Target: lattice thermal conductivity at 300 K = 22.3 W/(m K) ± 0.6 W/(m K). Candidates: 9 crystals of space group Amm2. Method: PBEsol in the unnamed code, one candidate per run. Known transverse speed of sound of the candidates (earlier calculations):

```
candidate,transverse speed of sound (km/s)
Al2In2BiP3,2.48
Al4Sb3As,2.73
Al2Ga2SbAs3,2.81
Al2In2SbAs3,2.45
Al2In2SbP3,2.81
MgZnCd2O4,2.17
Al2Ga2SbP3,3.32
Al2In2BiAs3,2.21
AlGa2InSb4,2.25
```

Among crystals of space group Amm2, a higher transverse speed of sound has in earlier results mostly gone with a higher lattice thermal conductivity at 300 K. The choice of candidates follows this rule.

Run 1: Al2In2SbP3, 16.5 W/(m K). Too low. Next: Al2Ga2SbP3, with a higher transverse speed of sound (3.32 km/s). Result: 22.1 W/(m K). With this result the crystal matches the target of 22.3 W/(m K) within the tolerance, and the search stops.